Using VASP with PBE, I looked for the pressure at which the lattice parameter a of TaNbN2 (Pmmn) came to 3.082 Å, allowing a deviation of 0.002 Å. Only the settings 0, 2.5, 5 and 10 GPa were available for runs, so I could not check anything in between.

My first run was at 0 GPa. It gave 3.097 Å. Since pressure usually shortens the lattice parameters and the current value was too high, the next run went to 2.5 GPa. That run gave 3.088 Å. From a linear estimate based on the last two runs, the target lay at about 4.2 GPa. I used 5 GPa, the nearest setting available, and got 3.081 Å. With that run inside the tolerance, the search was complete after three runs.